The question is which pressure brings the mean nearest-neighbour distance of LiScF4 (R-3m) to 2.1252 Å, within 0.0030 Å. Calculations with PBE in VASP 6.6.1 answer it. Runs are possible only at 0, 2.5, 5 and 7.5 GPa.

The search starts at 2.5 GPa. The result is 2.1071 Å. The value so far is too low. It is known that pressure usually brings the atoms closer together. This points to 0 GPa. The run there gave 2.1237 Å. This meets the target of 2.1252 Å within the tolerance. The search stops after two runs.